# Selecting a crystal by maximum zone-centre phonon frequency without LO shift from among crystals that contain tin

Target: a maximum zone-centre phonon frequency without LO shift of 764 cm⁻¹, within 20 cm⁻¹, among 12 crystals that contain tin. Candidates are calculated sequentially with SevenNet-0 in SevenNet.

Earlier calculations give the following values of volume per atom for the candidates.

| candidate | structure | volume per atom (Å³) |
|---|---|---|
| ScCuSn2O6 | Amm2 | 13.492 |
| InAgSn2O6 | I-42m | 12.867 |
| NbSn2SbO6 | P4/mmm | 14.484 |
| Mg2SiSnAs4 | I-4 | 26.303 |
| Ba4HfSn3O12 | Im-3m | 14.719 |
| TiSiSn2O8 | Cmm2 | 10.899 |
| Zn3AlAg3Sn | Pm | 18.253 |
| Ge3Sn | P-4m2 | 26.844 |
| LuHgSn | half-Heusler | 26.733 |
| NaAg4Sn2 | R-3m | 22.031 |
| Zn3Pt10Sn3 | Amm2 | 16.523 |
| NiAuPd4Sn2 | Pmmm | 16.435 |

The choice of candidate is guided by earlier results for crystals that contain tin: in these, the volume per atom and maximum zone-centre phonon frequency without LO shift mostly move in opposite directions, so a larger volume per atom points to a lower maximum zone-centre phonon frequency without LO shift.

The search starts with Ge3Sn. Its maximum zone-centre phonon frequency without LO shift comes out at 198 cm⁻¹.

The result lies below the target. We therefore move to a smaller volume per atom and try Ba4HfSn3O12 (14.719 Å³), which gives 714 cm⁻¹.

Linear estimate for the volume per atom at the target: about 13.544 Å³. Nearest remaining candidate: ScCuSn2O6, at 13.492 Å³, giving 731 cm⁻¹.

A straight line through the last two results puts the target at a volume per atom of about 11.110 Å³. Of the remaining candidates, TiSiSn2O8 comes closest (10.899 Å³), and it gives 775 cm⁻¹.

This crystal meets the target of 764 cm⁻¹, which concludes the search after four runs.